For SnSiO4 (P2_1/c), we look for the pressure giving a lattice parameter b of 4.495 Å, accepting results within 0.002 Å. The calculations use PET-MAD-S 1.6 in UPET. Runs are possible at 0, 2, 4 and 8 GPa and at no other setting.

We start at 4 GPa, which gives 4.516 Å. Because pressure usually shortens the lattice parameters and the current value is too high, the workflow selects 8 GPa as the next setting. It returns 4.496 Å. This lies within the tolerance, so the search ends.